The question here is at which biaxial strain in the (001) plane the in-plane stress of BaFeCoAs2 (I-4m2) comes within 0.30 GPa of −3.11 GPa. I answered it with PBEsol calculations in VASP 6.6.1. Only the settings -2, -1, +1 and +2 % are open to calculation here.

The first run, at −1 %, gives −1.59 GPa. So far the value is too high. Since more stretching needs more tensile stress, I moved to −2 %, which gives −3.24 GPa. With this result the search is finished, after two runs in total. Interpolated between the runs, the value of exactly −3.11 GPa lies at about −1.92 %.